Candidates come from a set of 8 crystals that contain tantalum, and mBJ calculations in VASP 6.6.1 give the effective electron mass of each in turn until one reaches 0.71 mₑ, within 0.05 mₑ. A relaxation with PBEsol precedes these calculations and supplies the crystal structures. From earlier calculations, the band gap of every candidate is already known:

```
candidate	band gap (eV)
YTaO4 (P2_1)	4.5
KNaTaNbO6 (R3m)	3.2
Ta2O5 (Pmmn)	3.6
TaNbAg2O6 (Amm2)	2.3
YTaGe2O6 (Fm-3m)	2.2
LuTa2AlO8 (Immm)	3.7
LaY5Ta2O14 (C2/m)	4.6
Na2TaNbO6 (R3m)	3.4
```

Among crystals that contain tantalum, a larger band gap mostly goes with a larger effective electron mass, according to earlier results. The search uses this to choose among the candidates.

A calculation on LuTa2AlO8 opens the search and returns 1.22 mₑ. To bring the result down toward the target, we choose a smaller band gap: KNaTaNbO6 with 3.2 eV, giving 0.69 mₑ. This crystal is the one the search looks for, so the search ends here.